My aim was to find the biaxial strain in the (10-10) plane for which the volume per atom of MgZnO2 (P-6m2) comes to 11.153 Å³ with an accuracy of 0.007 Å³. I did this with PBEsol in VASP. Runs were possible only at -1.5, -1, -0.5 and 0 %, so I had to choose from these values.

My first run, at 0 %, gave 11.193 Å³. The value so far was too high. Since stretching a crystal usually gives it more volume, I moved to −0.5 %, which gave 11.149 Å³. Because this result is within the tolerance of the target, I did not need any further runs. Between the runs, the value should pass exactly 11.153 Å³ at about −0.455 %, according to an interpolation.